We want to know the pressure at which HgO (zinc blende) has a density of 10.33 g/cm³, to within 0.04 g/cm³. The runs below were done with PBEsol in the unnamed code. Keep in mind that runs exist for -2, -1, 0, 0.9, 2.1, 4.5, 9, 15, 22.5 and 30 GPa only.

We start at 30 GPa, which gives 12.47 g/cm³. We know that pressure raises the density. With the value too high, the next run uses 15 GPa and gives 11.54 g/cm³.

A straight line through the last two runs reaches the target at about -4.52 GPa. The nearest setting available is -2 GPa, which gives 10.03 g/cm³. From a linear estimate based on the last two runs, the target should lie at about 1.38 GPa. Running at 0.9 GPa, the closest available setting, gives 10.35 g/cm³. Since this is within the tolerance, the search is complete.